The task is to find, among 16 crystals of space group C2/m, one whose band gap is 4.68 eV within 0.20 eV. The band gap comes from WC calculations in GPAW 26.7.0, run for one candidate at a time. These runs start from structures that had already been relaxed with PBEsol. Here is the mean atomic mass for all candidates, which was known beforehand.

| candidate | mean atomic mass (u) |
|---|---|
| YAl2InN4 | 39.21 |
| SnSe4C | 74.43 |
| Zn3Sn2Te5 | 107.16 |
| Ta2Co3RhRu2 | 105.47 |
| K2BrCl | 48.39 |
| MgSiO3 | 20.08 |
| Mn4FeNiB4 | 37.75 |
| HfTiSn2O8 | 49.31 |
| Sc4AlGaN6 | 30.05 |
| GaInS3 | 56.14 |
| MgV2O6 | 24.69 |
| Ta8Nb2Ge5 | 133.10 |
| Cs2PbSe3 | 118.32 |
| CdP2O6 | 30.04 |
| Sb4Te3Se3 | 110.68 |
| MgTa2O6 | 53.58 |

In earlier results for crystals of space group C2/m, the mean atomic mass and the band gap mostly move in opposite directions. A higher mean atomic mass therefore points to a smaller band gap, and that guides the choice.

The first candidate is MgV2O6, with a band gap of 2.51 eV. The result is below the target, so I moved to a crystal with a lower mean atomic mass, namely MgSiO3 at 20.08 u. It gives 4.55 eV. That result is within the tolerance of the target, so this is the crystal the search was after.